Finding a crystal with a chosen Debye temperature among crystals that contain fluorine

Which of 11 crystals that contain fluorine has a Debye temperature of 380.3 K, within 5.0 K? We calculate the Debye temperature with PBE in CP2K, one candidate after another.

For all candidates, the mean atomic mass is known in advance, as the following table shows.

| candidate | structure | mean atomic mass (u) |
|---|---|---|
| LuYF6 | P2/m | 47.2 |
| CsSrF3 | cubic perovskite | 55.5 |
| NbSeF2 | P4/mmm | 52.5 |
| CsPbF3 | cubic perovskite | 79.4 |
| NbTeF2 | P4/mmm | 64.6 |
| MnF2 | rutile | 31.0 |
| SrPbF4 | R-3m | 61.8 |
| K2MgZnF6 | Fm-3m | 28.2 |
| CaPbF4 | R-3m | 53.9 |
| NaInF4 | R-3m | 35.6 |
| BaPbF4 | R-3m | 70.1 |

Earlier results establish a rule that holds for crystals that contain fluorine: as the mean atomic mass rises, the Debye temperature mostly falls. This rule steers the search.

1. We calculate K2MgZnF6 first and obtain 454.4 K.
2. We continue with LuYF6, whose mean atomic mass is higher at 47.2 u, because the last result is too high. This yields 367.4 K.
3. The value falls short of the target, so we move to NaInF4, whose mean atomic mass of 35.6 u is lower. It gives 320.8 K.
4. Contrary to the rule of thumb, NaInF4 takes the result further from the target, which shows that the mean atomic mass is not all that counts. To bring the result up, we take a crystal with a lower mean atomic mass, namely MnF2 at 31.0 u. Its result is 379.2 K.

The value lies within the tolerance, so this is the crystal in question and no further candidates need checking.